# Tuning the density of YNiSb (half-Heusler) through the biaxial strain in the (001) plane

The aim of this part of the work was to locate the biaxial strain in the (001) plane for which the density of YNiSb (half-Heusler) equals 6.882 g/cm³ within a tolerance of 0.020 g/cm³. The calculations were carried out with r2SCAN in GPAW. Since runs are possible only at -1.6, -0.8, 0, +0.8 and +1.6 %, the answer is restricted to these values.

Starting at 0 %, we obtain 7.068 g/cm³. It is known that stretching a crystal usually lowers its density. As the current result was too high, this pointed to +0.8 % as the next setting, and the run there gave 6.980 g/cm³.

The straight line defined by the last two results crosses the target at approximately +1.69 %, so the next run was made at +1.6 %, the nearest available setting. It yields 6.893 g/cm³. The result is thus within the tolerance, and the search concluded after three runs in total.